We ask at which biaxial strain in the (0001) plane the mean nearest-neighbour distance of ScVC2 (R-3m) reaches 2.168 Å, within 0.001 Å. We answer this with PET-MAD-S 1.6 calculations in UPET. Calculations are available only at -0.75, 0, +0.75 and +1.5 %.

At 0 %, the first calculation yields 2.151 Å.

The result to date is too low. The next step follows from the fact that stretching a crystal usually moves its atoms apart. Setting +0.75 % gives 2.160 Å.

Fitting a straight line to the last two points gives roughly +1.42 %. The nearest setting we can use is +1.5 %. It returns 2.168 Å.

With this result inside the tolerance, the search stops.

A complete list of runs, in order of execution, follows.

| strain (%) | mean nearest-neighbour distance (Å) |
|---|---|
| 0 | 2.151 |
| 0.75 | 2.160 |
| 1.5 | 2.168 |